Finding the strain along [100] under uniaxial stress that gives Cd4TeSe2S (Pmm2) the wanted volume per atom

At what strain along [100] under uniaxial stress does the volume per atom of Cd4TeSe2S (Pmm2) come to 30.41 Å³, within 0.03 Å³? This is settled by calculations with VASP using PBE. Only the settings -3, -1.5, 0, +1.5 and +3 % are accessible to the calculations, which restricts the comparison to these points.

The first run, at -3 %, gives 29.97 Å³. The result so far was too low, and since stretching a crystal usually gives it more volume, the next run used -1.5 %, which gave 30.13 Å³. A linear estimate based on the two latest runs gives roughly +1.1 %, and the calculation at the closest available setting, +1.5 %, returns 30.42 Å³. This value is within the tolerance of the target, so no further runs were needed, and the search was complete after three runs.

For reference, the table below lists every run discussed so far, arranged in the sequence in which it was performed.

| strain (%) | volume per atom (Å³) |
|---|---|
| -3 | 29.97 |
| -1.5 | 30.13 |
| 1.5 | 30.42 |